Determination of the biaxial strain in the (100) plane that gives GaAl3N4 (I-42m) a prescribed bulk modulus

The bulk modulus of GaAl3N4 (I-42m) depends on the biaxial strain in the (100) plane. The setting at which it reaches 208.69 GPa, within 2.00 GPa, is located here by calculations with PBEsol in Quantum ESPRESSO. It should be understood that results can be obtained solely at -4.5, -3, -1.5 and 0 %.

Starting at 0 %, one obtains 197.91 GPa. The next run uses -1.5 % and gives 209.18 GPa. It was chosen because the first run, at a setting at one end of the range, had given a value that was too low, which left only settings on one side.

It agrees with the target of 208.69 GPa within the tolerance, which concludes the search. Exactly 208.69 GPa would, on interpolation between the runs, correspond to a setting of about -1.43 %.